# Finding the biaxial strain in the (001) plane that gives a target band gap for Zr3HfO8 (Amm2)

Calculations with PBE in VASP were used to find the biaxial strain in the (001) plane at which the band gap of Zr3HfO8 (Amm2) is 4.240 eV, within 0.006 eV. The setting can only take the values -1.5, -1, -0.5 and 0 %.

Starting at -0.5 % gives 4.166 eV. Below the target, and one run cannot tell which way to move. At -1 %: 4.202 eV. From a linear estimate the target lies at about -1.53 %, so next is -1.5 %, the closest available. It gives 4.238 eV. The target was 4.240 eV, and this result is within the tolerance, which ends the search.